This memo reports a search for the share of Sn replaced by Ge at which MgZnSn2O6 (R3) has a lattice parameter a of 5.024 Å, to within 0.020 Å. All runs use rigid-ion Morse in LAMMPS. Runs are available only at 0, 25, 50, 75 and 100 %.

A first calculation at 0 % returns 5.266 Å. Run one was made at the end of the range and returned too high a value. That leaves settings on one side only. 50 % comes next and gives 5.119 Å.

Drawing a straight line through the last two results puts the target near 82 %. At 75 %, the nearest setting available, the result is 5.031 Å. Since this is within tolerance, the search ends after three runs.